The goal is the pressure at which CaSnO3 (R3m) has a lattice parameter c of 6.9222 Å, to within 0.0100 Å. Each run uses LDA in Quantum ESPRESSO 7.5. The choice of setting is limited to 0, 4, 8 and 16 GPa.

The first run, at 16 GPa, gives 6.8136 Å. Current value: too low. Because pressure usually shortens the lattice parameters, we move to 8 GPa. Result: 6.9252 Å. This is within the tolerance. The search ends.